### Ga2HgSe4 (I-4): locating the biaxial strain in the (001) plane that yields a chosen band gap

Using r2SCAN in VASP, runs on Ga2HgSe4 (I-4) are made at several values of biaxial strain in the (001) plane until the band gap comes to 1.357 eV, within 0.004 eV. It should be recorded that runs were possible at -2, -1, 0, +1 and +2 % and at no other settings.

The first run, at +2 %, gave 1.324 eV. Since the first run already sat at the end of the range and fell short of the target, the only settings left to test are on the opposite side. Setting +1 % was taken next and gave 1.356 eV. This result falls within the accepted tolerance around the target of 1.357 eV. No further setting was tested.